**Dependence of the volume per atom of Si (diamond) on share of Si replaced by Ge**

The question addressed is at which share of Si replaced by Ge the volume per atom of Si (diamond) comes to 22.8 Å³, within 0.1 Å³. It is answered with PBEsol calculations in VASP. Only the settings 0, 37.5, 50, 87.5 and 100 % are available for runs.

The initial calculation is performed at 37.5 % and yields 20.9 Å³.

The value lies below the target. To establish the direction, a further run is made at 0 %, which gives 20.1 Å³.

The last step went the wrong way, so 50 %, on the other side, is run next. It gives 21.2 Å³.

The direction of the last step was correct, though not sufficient. At 87.5 %, further along, 22.4 Å³ is obtained.

As the last step fell short, the search continues in the same direction at 100 %, where 22.8 Å³ is found.

With this, 22.8 Å³ is reached within the tolerance, and no further setting is tried.